Among 10 crystals that contain zirconium, a band gap of 2.541 eV (tolerance 0.200 eV) is sought. Each candidate is calculated in turn with SCAN using VASP 6.6.1. Structure relaxation was done separately, with PBE, before these calculations.

Each candidate's mean atomic mass is available in advance, as listed here.

```
candidate           mean atomic mass (u)
Sr2ZrIrO6 (P4/mmm)                  55.5
Zr2HfNbO8 (Pmm2)                    48.5
Sr2ZrRuO6 (P4/mmm)                  46.4
ZrSnPb2O6 (I4mm)                    72.0
BaSrZrTiO6 (Pmmm)                   46.0
ZrSiO4 (R-3m)                       30.6
KZr2BiO6 (Pmm2)                     52.7
ZrSiGeO6 (P2)                       32.0
ZrNbPb2O6 (I4mm)                    69.5
Zr5Hf3Si8 (Pm)                      76.0
```

The choice follows a trend seen in earlier results for crystals that contain zirconium: where the mean atomic mass is higher, the band gap is mostly smaller.

The first candidate is Zr5Hf3Si8, with a calculated band gap of 0.000 eV.

The value is below the target, so Sr2ZrIrO6 comes next. Its mean atomic mass, 55.5 u, is lower, and its result is 0.000 eV.

Since the value is below the target, a candidate with a lower mean atomic mass follows: ZrSiGeO6, at 32.0 u. Result: 4.960 eV.

The straight line through the last two results reaches the target at a mean atomic mass of about 43.5 u, and BaSrZrTiO6 (46.0 u) is closest among those left. It gives 2.681 eV.

This crystal meets the criterion, so no further candidates are checked.